Finding a crystal with the wanted density among crystals of three elements

The aim is to find, among 9 crystals of three elements, one whose density is 4.083 g/cm³ to within 0.200 g/cm³. Each candidate is calculated in turn with SevenNet-0+D3(BJ), using SevenNet. Below is the mean atomic mass for all candidates, known before the search starts.

```
candidate,mean atomic mass (u)
GaAsO4 (P3_121),34.77
Sc5GaN6 (C2/m),31.55
AlInBi2 (P-4m2),139.94
GePbO4 (Cmmm),57.30
NaBeSb (P6_3/mmc),51.25
MgZnF4 (P-42_1m),27.61
ZnSnF6 (Pm),37.26
TaGaO4 (P2/c),52.44
Ga4BiSb3 (P-4m2),106.64
```

For crystals of three elements, earlier calculations suggest that the mean atomic mass and the density tend to rise together: a higher mean atomic mass mostly means a higher density. That guides which candidate to try.

First up is AlInBi2, with a density of 6.543 g/cm³. The result is too high, so the next mean atomic mass should be lower. Ga4BiSb3 has 106.64 u. It gives 5.995 g/cm³. Being too high, this points towards a lower mean atomic mass. The candidate GePbO4, with a mean atomic mass of 57.30 u, gives 8.028 g/cm³. With GePbO4, the result went the wrong way despite the rule of thumb. The mean atomic mass is not the whole story, but we continue. Being too high, this points towards a lower mean atomic mass. The candidate MgZnF4, with a mean atomic mass of 27.61 u, gives 3.978 g/cm³. This crystal meets the requirement, which finishes the search after four runs.